Finding the pressure that gives CsSrF3 (cubic perovskite) a chosen density

We want the density of CsSrF3 (cubic perovskite) at 4.33 g/cm³, within 0.02 g/cm³. Calculations with r2SCAN in the unnamed code tell us which pressure achieves this. The answer has to come from a fixed set of settings, because runs are possible only at -2, -1, 0, 0.3, 0.7, 1.5, 3, 5, 7.5 and 10 GPa.

The first run, at 0 GPa, gives 4.26 g/cm³.

The value so far is too low. Since pressure raises the density, we move to 5 GPa, which gives 4.66 g/cm³.

The last two runs, joined by a straight line, put the target at about 0.88 GPa. We take 0.7 GPa as the nearest setting and find 4.33 g/cm³.

We are now within the tolerance, so no further run is needed. The search takes three runs in total.